The task for HfO2 (P2_1/c) is to find the share of Hf replaced by Zr that brings its lattice parameter b to 5.1824 Å, within 0.0020 Å, using r2SCAN calculations in the unnamed code. Only 0, 25, 50 and 75 % are available as settings for the runs.

Run 1, at 75 %, comes out at 5.2152 Å. With the starting run at the edge of the range and its value too high, all remaining candidates lie on one side. Result for 25 %: 5.1929 Å.

Drawing a straight line through the two latest results puts the target at about 1 %, so 0 % is used as the nearest available setting. Result: 5.1818 Å. That is within tolerance, so the search stops here.